To identify a crystal with a maximum atomic spin moment of 3.85 μB (tolerance 0.09 μB) among 10 crystals that contain gold, candidates were calculated sequentially with PBEsol in VASP. The input structures were relaxed with PBE prior to this work.

Values of density of states near the Fermi level for each candidate, from earlier calculations, are listed below.

```
candidate           DOS within 0.2 eV of the Fermi level (states/eV per atom)
CoAu (P4/mmm)                                                             1.3
ZrMnInAu (P4mm)                                                           0.8
FeNi4Au2 (R-3m)                                                           1.5
Ni2AuIr (Pmmm)                                                            1.5
Fe2Co2Au3Pt (P4mm)                                                        0.6
CoAuPb4 (I422)                                                            0.8
Mn2CoAuSb2 (R3m)                                                          0.3
Mn4Zn3Au (P4/mmm)                                                         0.6
Co2Au3 (R-3m)                                                             1.2
ZrInFeAu (P4mm)                                                           0.6
```

Among crystals that contain gold, a higher density of states near the Fermi level has mostly been found together with a smaller maximum atomic spin moment in earlier results. This trend is used to select candidates.

Starting with Co2Au3, the result is 1.85 μB.

Too low. Moving to a lower density of states near the Fermi level, the next run is Mn2CoAuSb2 (density of states near the Fermi level 0.3 states/eV per atom), with a result of 3.79 μB.

This is the required crystal. The search is complete after two runs.